The question is which biaxial strain in the (001) plane brings the volume per atom of MnFeMo4B4 (P4/m) to 10.533 Å³ within 0.020 Å³. It is answered by runs with PBEsol in VASP. Runs are possible only at 0, +1, +2 and +3 %.

The search begins at 0 %, which gives 10.280 Å³. So far the value is too low. It is known that stretching a crystal usually gives it more volume. This points to +2 % as the next setting. The result is 10.526 Å³. This is within the tolerance. The search ends.